# BiSb5Te6 (P3m1): the biaxial strain in the (0001) plane required for a specified density

To locate the biaxial strain in the (0001) plane giving a density of 6.935 g/cm³ (within 0.010 g/cm³) for BiSb5Te6 (P3m1), a series of PBE+D3(BJ) calculations was run in VASP. The grid of settings comprised 0, +0.8, +1.6 and +2.4 % only.

Starting at 0 %, we obtained 6.954 g/cm³. The value obtained so far was too high. Since stretching a crystal usually lowers its density, the next run used +1.6 %, which gave 6.852 g/cm³. The target lay between the results at 0 % and +1.6 %, so the next run was made at +0.8 %, between them. It gave 6.901 g/cm³. The search ended without a suitable setting. The results for the neighbouring settings 0 % and +0.8 % bracketed the target of 6.935 g/cm³, yet both lay outside the tolerance. Of the two, 0 % came closest, giving 6.954 g/cm³, and a straight line between them reached the target at roughly +0.29 %.